**Finding the biaxial strain in the (0001) plane that gives Cs2O (R-3m) a chosen density**

Here we search for the biaxial strain in the (0001) plane that brings the density of Cs2O (R-3m) to 4.612 g/cm³, to within 0.008 g/cm³. Each trial is a calculation with revPBE+D3(BJ) in SIESTA. Only -2.25, -1.5, -0.75 and 0 % are available as settings for the runs, and any answer must be chosen from among them.

A first run at -2.25 % gives us 4.718 g/cm³. Since the result so far is too high and since stretching a crystal usually lowers its density, the sensible next step is -0.75 %. Running it gives 4.636 g/cm³. A linear estimate from the last two runs points to roughly -0.31 %. The nearest setting we can use is 0 %, which gives 4.598 g/cm³. The target 4.612 g/cm³ lies between the results for -0.75 % and 0 %, which are neighbouring settings, yet neither result falls within the tolerance. The closer of the two is 0 %, with 4.598 g/cm³. A straight line between the two results would reach the target at about -0.28 %.